## Finding a crystal with a given electron affinity among films with (11-20) faces

The question here is which of 12 films with (11-20) faces has an electron affinity of 3.96 eV, within 0.09 eV. The electron affinity is calculated with PBEsol in VASP, one candidate at a time.

Earlier calculations provide the band gap for all candidates. They are collected here.

```
candidate	crystal structure	film	band gap (eV)
K3Ag2Bi5S10(11-20)	–	10 Å, Ag at the surface	0.74
SiGe(11-20)	P3m1	3.9 Å, H-capped	2.07
GeSiC2(11-20)	R3m	6.3 Å, H-capped	2.46
AlGaO3(11-20)	R-3	4.9 Å	2.12
GaIn2As3(11-20)	P3m1	8.4 Å	0.95
Hg2AsI(11-20)	R3m	4.5 Å	1.98
MgZnHgS3(11-20)	P3m1	6.0 Å	1.97
SrBi2O6(11-20)	P-31m	8.4 Å	0.77
SnGeSiC(11-20)	R3m	3.7 Å	0.83
AlIn2Sb2As(11-20)	P3m1	11.1 Å	0.66
MgBeSe2(11-20)	P3m1	5.8 Å	2.66
CaScTlN2(11-20)	R3m	6.8 Å	1.38
```

Among films with (11-20) faces, a larger band gap has mostly gone with a smaller electron affinity in earlier results. We use this to pick the next candidate. First we calculate SiGe(11-20), which gives 2.91 eV. Since the value falls short of the target, CaScTlN2(11-20) was taken next because of its smaller band gap of 1.38 eV. The result is 2.37 eV. This did not go as the rule of thumb suggested: CaScTlN2(11-20) is further from the target. The band gap is only part of the picture, so we continue. Since the value falls short of the target, AlIn2Sb2As(11-20) was taken next because of its smaller band gap of 0.66 eV. The result is 4.14 eV. A linear estimate from the last two results points to a band gap of about 0.73 eV. The closest candidate left is K3Ag2Bi5S10(11-20), at 0.74 eV. It gives 4.58 eV. The rule of thumb fails for K3Ag2Bi5S10(11-20), whose result lies further from the target. So the band gap is not the only thing that counts. We continue the search. Since the result exceeds the target, the next choice is GaIn2As3(11-20), whose band gap of 0.95 eV is larger. It yields 4.00 eV. The result for GaIn2As3(11-20) is 4.00 eV, which meets the target of 3.96 eV after five runs.